Calculations with PBEsol in Quantum ESPRESSO 7.5 are used to determine the pressure at which GaP (zinc blende) reaches a minimum direct gap of 1.86 eV, allowing a deviation of 0.01 eV. Calculations are available only at 0, 0.5, 1 and 1.5 GPa, so the answer can be given only in terms of these settings.

The search begins at 1 GPa, where the calculation yields 1.89 eV.

Since the result is too high and the direction of change is not yet known, a second run is carried out at 0 GPa, which yields 1.80 eV.

A straight line through the last two runs reaches the target at about 0.67 GPa. The nearest available setting is 0.5 GPa, which gives 1.85 eV.

This lies within the tolerance of the target, and the search therefore ends here.

All of the calculations mentioned in this section are gathered in the following table, which preserves the order in which they were made.

| pressure (GPa) | minimum direct gap (eV) |
|---|---|
| 1 | 1.89 |
| 0 | 1.80 |
| 0.5 | 1.85 |